# A worked example: biaxial strain in the (001) plane and the maximum zone-centre phonon frequency without LO shift of Zn2Si (antifluorite)

The task is to find the biaxial strain in the (001) plane at which Zn2Si (antifluorite) has a maximum zone-centre phonon frequency without LO shift of 253.1 cm⁻¹. A result within 1.0 cm⁻¹ counts. We use r2SCAN in GPAW 26.7.0. We can only run the calculation at a fixed set of settings. These are -2, -1, 0, +1 and +2 %.

We start at 0 %. The result is 240.6 cm⁻¹. The value is below the target. With a single point we cannot yet see the direction. We try -1 %. The result is 245.7 cm⁻¹. A linear estimate gives about -2.5 %. We pick -2 %, the closest available setting. The run gives 253.2 cm⁻¹. This is within the tolerance, and the search ends. In total we made three runs.